Worked problem: a target maximum zone-centre phonon frequency without LO shift among crystals with the fluorite structure

The task is to find, among 10 crystals with the fluorite structure, one with a maximum zone-centre phonon frequency without LO shift of 1252.32 cm⁻¹ within 40.00 cm⁻¹. Each candidate is calculated in turn with LDA in Quantum ESPRESSO.

Earlier calculations give the following values of volume per atom for the candidates.

\begin{tabular}{lr}
\hline
candidate & volume per atom (Å³) \\
\hline
HfH2 & 8.36 \\
ScH2 & 8.57 \\
CdF2 & 12.47 \\
GeF2 & 12.98 \\
CaF2 & 12.59 \\
PbF2 & 16.34 \\
RuSi2 & 14.61 \\
TiH2 & 6.83 \\
VH2 & 5.89 \\
SnF2 & 15.56 \\
\hline
\end{tabular}

To choose the next candidate, use the trend seen earlier for crystals with the fluorite structure: those with a larger volume per atom mostly have a lower maximum zone-centre phonon frequency without LO shift. The first candidate is RuSi2, with a maximum zone-centre phonon frequency without LO shift of 269.66 cm⁻¹. Below the target: a smaller volume per atom is needed, and HfH2, at 8.36 Å³, gives 1310.21 cm⁻¹. From the last two results, a linear estimate points to a volume per atom of about 8.71 Å³. Of the remaining crystals, ScH2, at 8.57 Å³, is nearest. It gives 1230.53 cm⁻¹. That matches the target of 1252.32 cm⁻¹, and the search stops after three runs.